The task is to find, among 10 crystals of three elements, a crystal with a volume per atom of 22.47 Å³, give or take 0.70 Å³. Calculations with PBE, carried out in the unnamed plane-wave code, are made for one candidate after another. The mean atomic mass is already known for every candidate, and the table below lists it.

| candidate | structure | mean atomic mass (u) |
|---|---|---|
| Al3WB2 | P4/mmm | 47.73 |
| GaIn3As4 | I-42m | 89.23 |
| Mg3ZnS4 | P4/mmm | 33.32 |
| NaInSe | P4/mmm | 72.26 |
| NbMoTe4 | P-3m1 | 116.54 |
| Lu2Ir2O7 | Fd-3m | 76.94 |
| Ga3As2P | P6_3mc | 65.00 |
| Mg3SnO4 | P4/nmm | 31.95 |
| AlClF2 | P6/mmm | 25.11 |
| AlGa5As6 | P-4m2 | 68.76 |

In earlier results for crystals of three elements, a higher mean atomic mass has mostly been accompanied by a larger volume per atom. We use this trend to decide which of the candidates to examine.

For the first candidate, NbMoTe4, the volume per atom is found to be 28.16 Å³. Because the last value is too high, the next candidate should have a lower mean atomic mass. GaIn3As4, at 89.23 u, is chosen and yields 28.02 Å³. That result is too high, so a crystal with a lower mean atomic mass comes next: Ga3As2P, whose mean atomic mass is 65.00 u. It gives 22.72 Å³. This crystal is therefore the one the search was looking for.